We ask at which biaxial strain in the (0001) plane the density of GaBAsP (R3m) reaches 4.60 g/cm³, within 0.01 g/cm³. We answer this with PET-MAD-S 1.6 calculations in UPET. Calculations are available only at -1.2, 0, +1.2 and +2.4 %.

The initial setting is +2.4 %. It yields 4.42 g/cm³. The current result is too low. It is known that stretching a crystal usually lowers its density. This points to +1.2 %, which yields 4.51 g/cm³. A straight line through the last two runs reaches the target near 0.0 %. The nearest available setting is 0 %. It gives 4.60 g/cm³. It matches 4.60 g/cm³ within the tolerance. The search ends after three runs.